The biaxial strain in the (001) plane at which the strain normal to the plane of CdAu10Sn (C2) comes to 2.33 %, within 0.20 %, is sought. Calculations were performed with PBE in SIESTA. No settings other than -1.5, -0.75, +0.75 and +1.5 % were considered in the calculations.

The search is started at +0.75 %, where -0.92 % is obtained. The next run used -0.75 %, which gave 1.06 %. This setting was chosen on the side indicated by physics, since a crystal that is stretched in a plane usually gets thinner across it and the preceding value was too low.

By a linear estimate from the last two runs, the target lies at about -1.71 %. The run is made at the nearest available setting, -1.5 %, and gives 2.31 %. The deviation from the target is within the tolerance. The search was therefore closed.